The task is to find the biaxial strain in the (001) plane that puts the volume per atom of HfPtSi (Pnma) at 15.925 Å³, with a tolerance of 0.020 Å³. We calculate with PBEsol, using the unnamed plane-wave code. The available settings are 0, +0.5, +1 and +1.5 %. There are no runs at any other setting.

We start at +0.5 %. That gives 15.882 Å³. The value so far is too low. Since stretching a crystal usually gives it more volume, the next setting to try is +1.5 %, on the side that this points to. It gives 16.091 Å³.

Since the target lies between the values at +0.5 % and +1.5 %, we pick +1 % from that range. Result: 15.986 Å³. The results for +0.5 % and +1 %, two neighbouring settings, lie on either side of 15.925 Å³. Neither is within the tolerance. Closest is +0.5 %, at 15.882 Å³. Joining the two results with a straight line, the target is reached at about +0.71 %.